### Which of the crystals of space group R3 has the minimum direct gap we need

Which of these 8 crystals of space group R3 has a minimum direct gap of 1.5 eV, to within 0.1 eV? We work through them one at a time with LAK in VASP. Before these calculations, all structures had been relaxed with LDA. For every candidate we already know the mean atomic mass. It is listed below.

| candidate | mean atomic mass (u) |
|---|---|
| Li7TaS6 | 30.1 |
| SrSc2TiO6 | 32.1 |
| HfTiMn2O6 | 43.2 |
| Li7TaSe6 | 50.2 |
| Si11Sn | 35.6 |
| Li7TaO6 | 23.3 |
| TiMn2SnO6 | 37.2 |
| Sc2AlInO6 | 32.8 |

Earlier results for crystals of space group R3 show that those with a higher mean atomic mass mostly have a smaller minimum direct gap. We use this to guide the choice among the candidates.

The first candidate is Li7TaSe6. Its minimum direct gap comes out as 1.2 eV. To bring the value up we choose a lower mean atomic mass: HfTiMn2O6 has 43.2 u and gives 1.4 eV. This is close enough to the target of 1.5 eV, and the search ends with this crystal after two runs.